# Screening crystals of space group Pm that contain phosphorus for a chosen minimum direct gap

Which of these 12 crystals of space group Pm that contain phosphorus has a minimum direct gap of 0.497 eV, within 0.040 eV? To answer that, the candidates were calculated one at a time with PBE in VASP.

For each candidate, the mean atomic mass is already known, as listed below.

\begin{tabular}{lr}
\hline
candidate & mean atomic mass (u) \\
\hline
Al3GaP2N2 & 30 \\
AlInAsP & 62 \\
Al2GaInP4 & 45 \\
B4Sb2AsP & 49 \\
GaIn5P6 & 69 \\
In3BP4 & 60 \\
Ga2In4AsP5 & 69 \\
TaNbP2O10 & 35 \\
GaIn3P4 & 67 \\
Al3InAs2P2 & 51 \\
AlIn5P6 & 66 \\
AlGa2TlP4 & 62 \\
\hline
\end{tabular}

For crystals of space group Pm that contain phosphorus, earlier results suggest a trend: the mean atomic mass and the minimum direct gap tend to move in opposite directions, so those with a higher mean atomic mass mostly have a smaller minimum direct gap. This guides which one to pick.

I started with AlGa2TlP4, which gives 0.699 eV. The value is too high. Going to a higher mean atomic mass leads to AlIn5P6 at 66 u, which gives 0.766 eV. The rule of thumb did not hold for AlIn5P6, whose value moved away from the target. The mean atomic mass is only part of the picture, and the search goes on. Since the result is too high, the next candidate should have a higher mean atomic mass. We choose GaIn5P6, with 69 u, and obtain 0.475 eV. This crystal is the answer, since its result is within the tolerance of the target.